The task was to find, among 13 crystals that contain molybdenum, one whose formation energy was -0.8599 eV/atom within 0.0300 eV/atom. Candidates were calculated one at a time with TM in VASP 6.6.1. The volume per atom of each candidate was known from earlier calculations:

| candidate | structure | volume per atom (Å³) |
|---|---|---|
| PtIrWMo | Pmmm | 14.90 |
| Ta2WMoN4 | Pmm2 | 10.47 |
| AlMo3 | Fm-3m | 15.24 |
| TaMoN2 | P-6m2 | 10.46 |
| Al3Mo4 | P6/mmm | 14.78 |
| Mo3Sn | Pm-3n | 16.45 |
| VMoN2 | P-6m2 | 9.35 |
| NbMoN2 | P-6m2 | 10.45 |
| NbPtMo2 | P4/mmm | 15.87 |
| IrRuWMo | Pmmm | 14.70 |
| TaMo2N3 | R32 | 10.34 |
| TaMoN2 | Pmma | 10.33 |
| AlMo3 | Pm-3n | 15.09 |

We relied on a trend seen earlier for crystals that contain molybdenum, where those with a larger volume per atom mostly also had a higher formation energy.

We started with TaMo2N3, which gave -0.6909 eV/atom. This was too high, so the next candidate had a smaller volume per atom: VMoN2, at 9.35 Å³. It gave -0.8692 eV/atom. It met the target of -0.8599 eV/atom, so no further crystals were examined.